# Lattice parameter a of Mg2TeS (P-6m2) as a function of share of S replaced by Se

At which share of S replaced by Se does the lattice parameter a of Mg2TeS (P-6m2) come to 3.92 Å, within 0.01 Å? Calculations with PET-OMAD-S in UPET 0.3.1 give the answer. Keep in mind that runs exist for 0, 33.3, 66.7 and 100 % only.

We start at 66.7 %, which gives 3.96 Å. That is too high, and one run alone does not show which way to go, so a second run is made at 100 %. It gives 3.99 Å. A straight line through the last two runs reaches the target at about 22 %. The nearest setting available is 33.3 %, which gives 3.92 Å. That is close enough to the target of 3.92 Å, and the search ends after three runs.